This page follows a search among 12 crystals of two elements for an effective hole mass of 1.658 mₑ, within 0.050 mₑ. Each candidate gets its own r2SCAN+rVV10 calculation in VASP 6.6.1. All structures come from a prior relaxation with r2SCAN+D3(BJ). The following table gives the band gap of the candidates, taken from earlier calculations.

```json
[
  {"candidate": "BiCl (C2/m)", "band gap (eV)": 0.704},
  {"candidate": "SnF4 (C2/c)", "band gap (eV)": 3.538},
  {"candidate": "SnO (Pmn2_1)", "band gap (eV)": 1.637},
  {"candidate": "HgO (P3_221)", "band gap (eV)": 1.391},
  {"candidate": "MgO (rock salt)", "band gap (eV)": 5.837},
  {"candidate": "SiBr4 (P2_1/c)", "band gap (eV)": 4.619},
  {"candidate": "SiS2 (Ibam)", "band gap (eV)": 3.104},
  {"candidate": "WSe3 (P4/ncc)", "band gap (eV)": 0.582},
  {"candidate": "As2Te3 (Pnma)", "band gap (eV)": 0.315},
  {"candidate": "BiBr (C2/m)", "band gap (eV)": 0.829},
  {"candidate": "SI (Aea2)", "band gap (eV)": 1.419},
  {"candidate": "SiSe2 (Ibam)", "band gap (eV)": 2.020}
]
```

Among crystals of two elements, a larger band gap mostly goes with a larger effective hole mass, according to earlier results. This guides which candidate we try.

The first candidate is HgO, and its effective hole mass comes out as 1.560 mₑ. The result is too low. Next comes SnO, whose band gap is larger at 1.637 eV, and it yields 0.719 mₑ. SnO moves the result away from the target, which shows the limits of the band gap as a guide. Since the value is too low, we try SnF4, which has a larger band gap (3.538 eV). It gives 1.664 mₑ. This crystal meets the target of 1.658 mₑ, so the search ends after three runs.